# Picking one of the crystals of space group C2/c by its minimum direct gap

The question: which of 13 crystals of space group C2/c has a minimum direct gap of 3.7 eV, within 0.1 eV? The minimum direct gap is calculated with PBEsol in VASP, one candidate at a time.

For each candidate, earlier calculations provide the mean nearest-neighbour distance. These values are collected below.

| candidate | mean nearest-neighbour distance (Å) |
|---|---|
| BiO2 | 2.1183 |
| KAgSiO3 | 1.8885 |
| YIn2N3 | 2.3110 |
| HfSiO4 | 1.7253 |
| Ca2VN3 | 1.9883 |
| InCuSi2O6 | 1.6869 |
| Li5HfP3 | 2.5119 |
| Li2TiO3 | 1.9809 |
| SrC2S2N2 | 1.5192 |
| LaNbO4 | 1.9737 |
| LaTaO4 | 1.9895 |
| Pb2TeO5 | 2.0552 |
| K2CO3 | 1.7731 |

We know something from earlier results. In crystals of space group C2/c, the minimum direct gap is mostly smaller when the mean nearest-neighbour distance is larger. The search uses this.

The first candidate is InCuSi2O6. Its minimum direct gap comes out as 1.4 eV.

We are below the target. We pick a crystal with a smaller mean nearest-neighbour distance. That is SrC2S2N2, with 1.5192 Å, and it gives 3.7 eV.

This is the crystal we wanted. No further candidates are needed.